Among 11 crystals of 5 elements, we look for one with a density of 5.2 g/cm³, within 0.2 g/cm³. Each candidate is calculated in turn with r2SCAN+D3(BJ) in GPAW. The mean atomic mass of each candidate is already known and listed below.

| candidate | structure | mean atomic mass (u) |
|---|---|---|
| CsRbLiInCl6 | F-43m | 55.3 |
| LiBe2BO3F2 | R32 | 13.5 |
| Rb2SnI4BrCl | I4mm | 101.4 |
| CuH4C5SN3 | P2_1 | 14.4 |
| HfTiSn2Se3S5 | Pm | 71.7 |
| TaNbW2Se4S4 | Pm | 90.5 |
| ReWMo2P4I4 | Pm | 99.5 |
| HfTiVTe2S4 | Cm | 73.4 |
| RbBe2BO3F2 | R32 | 22.3 |
| Al4Ga2In2Te3Se5 | Pm | 78.4 |
| Nb2W2TeSe2S5 | Pm | 83.3 |

Within crystals of 5 elements, earlier results link a higher mean atomic mass to a higher density in most cases. This points the search to the next candidate. Starting with RbBe2BO3F2, we obtain a density of 3.1 g/cm³. This is too low, so a crystal with a higher mean atomic mass is next: CsRbLiInCl6, with 55.3 u. It gives 3.5 g/cm³. Too low. The next candidate should have a higher mean atomic mass, so we take TaNbW2Se4S4 (90.5 u). Its result is 7.5 g/cm³. A straight line through the last two results puts the target at a mean atomic mass of about 70.3 u. Of the remaining candidates, HfTiSn2Se3S5 comes nearest, with 71.7 u, and it gives 5.1 g/cm³. This crystal is therefore the one sought, and the search ends after four runs.